Matching a wanted minimum direct gap among crystals that contain zirconium

Among 9 crystals that contain zirconium, I looked for a minimum direct gap of 2.73 eV to within 0.10 eV, calculating one candidate at a time with PBE in the unnamed code. The table below lists the formation energy for every candidate, taken from earlier calculations.

| candidate | structure | formation energy (eV/atom) |
|---|---|---|
| ZrSi3C4 | P3m1 | -0.0951 |
| Ba4Zr5PbO15 | Cmmm | -3.1119 |
| ZrHfO4 | C2/m | -3.4392 |
| ZrHfSi2O8 | Pmmm | -2.7050 |
| ZrTiPb2O6 | R3m | -2.3744 |
| LiLaZrTiO6 | P2/m | -3.0330 |
| LiZr2BiO6 | P4/mmm | -2.4151 |
| Sr2ZrSnO6 | P4mm | -2.7061 |
| Zr3HfO8 | I-42m | -3.3901 |

In earlier results for crystals that contain zirconium, a higher formation energy is mostly paired with a smaller minimum direct gap. I used that pattern to decide which candidate to try.

1. The first candidate is ZrHfO4, and its minimum direct gap comes out as 4.33 eV.
2. The value is too high, so the next candidate has a higher formation energy: ZrTiPb2O6, at -2.3744 eV/atom, giving 2.83 eV.

So this is the crystal the search was meant to find.